The question is which of the 11 crystals of space group P-6m2 reaches a mean nearest-neighbour distance of 2.091 Å within 0.040 Å. Each candidate gets its own calculation with r2SCAN+rVV10 in the unnamed code.

The mean atomic mass of each candidate is listed below. These values are already known.

| candidate | mean atomic mass (u) |
|---|---|
| ZnSnTe2 | 109.8 |
| ZrNbTe2S2 | 83.9 |
| La2BeSb2Se | 101.6 |
| SiGe2C | 46.3 |
| GeSiC2 | 31.2 |
| CdGeSe2 | 85.7 |
| VSbSe4 | 81.4 |
| VBiSe4 | 96.0 |
| InSe | 96.9 |
| B2AsN | 27.6 |
| VAsSe4 | 73.6 |

Among crystals of space group P-6m2, those with a higher mean atomic mass mostly have a larger mean nearest-neighbour distance. Earlier results show this. The search uses it.

The first calculation, for GeSiC2, gives 1.818 Å. The result is below the target, so a crystal with a higher mean atomic mass comes next. This is SiGe2C, with 46.3 u. Its result is 2.110 Å. This crystal matches the target. The search ends after two runs.